Target: mean nearest-neighbour distance equal to 1.98 Å within 0.03 Å, among 10 crystals that contain niobium. Method HSEsol+SOC, code unnamed, one candidate per run. Mean atomic mass is available for all candidates beforehand:

| candidate | structure | mean atomic mass (u) |
|---|---|---|
| TiTaNb2C4 | P3m1 | 57.83 |
| TaNbGa2O8 | P2 | 45.11 |
| Nb5Mo3 | P4/mmm | 94.05 |
| TiNb2GeC4 | P3m1 | 44.29 |
| TiNb2SiC4 | P3m1 | 38.73 |
| Ti2Nb | Cmcm | 62.88 |
| TaNbN2 | Pmma | 75.47 |
| TiNb2WC4 | P3m1 | 58.20 |
| TiNbCN | P4mm | 41.70 |
| TaNbBi2O8 | P2 | 68.32 |

Among crystals that contain niobium, a higher mean atomic mass has mostly gone with a larger mean nearest-neighbour distance in earlier results, so the search uses that.

I started with Ti2Nb. Result: 2.73 Å. Above target, so the next candidate has a lower mean atomic mass: TiNb2SiC4 at 38.73 u. It gives 1.98 Å. That is close enough to 1.98 Å to be within the tolerance, so this crystal is the one sought.